The question is at which biaxial strain in the (11-20) plane the band gap of Al2O3 (R-3c) reaches 6.11 eV, within 0.02 eV. I approached it with PBEsol calculations in the unnamed code. Please keep in mind that only -0.75, 0, +0.75 and +1.5 % can be computed. Intermediate settings are not accessible.

At 0 %, the calculation gives 6.03 eV. This falls short of the target. To find out which direction raises it, a second run at +0.75 % was made, giving 5.88 eV. Drawing a straight line through the two most recent points puts the target near −0.40 %, so the next run is at −0.75 %, the closest setting available, and it yields 6.11 eV. With the result inside the tolerance, the search stops at this point.

The full set of runs, in the order in which they were carried out, is given below.

```
strain (%)	band gap (eV)
0	6.03
0.75	5.88
-0.75	6.11
```